This search varies the pressure for ZrHf7Si8 (Pmmm). The target density is 10.63 g/cm³, within 0.05 g/cm³. Each run is a calculation with PBEsol in VASP 6.6.1. The available settings are 0, 4, 8 and 16 GPa. No other setting can be run.

The search starts at 0 GPa. The result is 9.53 g/cm³. The value so far is too low. Since pressure raises the density, the next setting is 8 GPa. It gives 10.11 g/cm³. Drawing a straight line through the last two results points to about 15.2 GPa. The next run is at 16 GPa, the nearest possible. It gives 10.60 g/cm³. This is within the tolerance. The search ends.